Here the goal is a change in volume per atom of 3.8 %, to within 0.3 %, and the candidates are 11 point defects in crystals that contain carbon. Using PET-OMat-S in UPET, we calculate them one at a time.

The table below collects the distance to the site's neighbours of each candidate, taken from earlier calculations.

```
candidate,crystal structure,defect,mean distance to neighbours (Å)
SnC7,P-43m,"Sb-doped, cell of 32 atoms",1.954
TaC,rock salt,"Sc-doped, cell of 54 atoms",2.275
Si5Ge2C3,I-4m2,20% In,2.224
Ti4WC5,R-3m,8.33% Nb,2.205
TiNb2C3,Immm,"Cl-doped, cell of 30 atoms",2.517
Ta5NbC6,P2/m,8.33% P,2.443
LiC,Immm,"B-doped, cell of 32 atoms",1.375
Si2GeC,R3m,12.5% Sb,2.413
Nb2C,CdI2 type,"Mn-doped, cell of 27 atoms",2.073
Zr4C3N,R-3m,8.33% B,2.372
Ti3VAl2C2,P3m1,"Mn-doped, cell of 32 atoms",1.999
```

The choice is guided by a pattern seen earlier in point defects in crystals that contain carbon. Those whose distance to the site's neighbours is larger mostly have a larger change in volume per atom.

We start with Sc-doped TaC, which comes out at 0.3 %. The value lies below the target. A crystal with a larger distance to the site's neighbours should help, so Cl-doped TiNb2C3 (2.517 Å) is next, giving 3.8 %. That matches the target of 3.8 %, so this crystal is the one the search was after.